Tuning the lattice parameter c of BiSbO4 (P-4m2) by varying the pressure

Which pressure brings the lattice parameter c of BiSbO4 (P-4m2) to 5.50 Å within 0.01 Å? PBEsol runs in the unnamed plane-wave code decide it. Choice of setting is restricted to 0, 5, 10 and 15 GPa.

The first setting, 0 GPa, gives 5.74 Å. The value is too high. Since pressure usually shortens the lattice parameters, the next setting is 5 GPa, which gives 5.63 Å. A straight line through the last two results points to about 10.9 GPa. 10 GPa is the nearest setting and gives 5.56 Å. The last two points, joined by a straight line, give about 14.3 GPa. Closest available is 15 GPa, giving 5.49 Å. This lies within tolerance. No further runs are needed.

All runs above are tabulated here in order of execution.

| pressure (GPa) | c (Å) |
|---|---|
| 0 | 5.74 |
| 5 | 5.63 |
| 10 | 5.56 |
| 15 | 5.49 |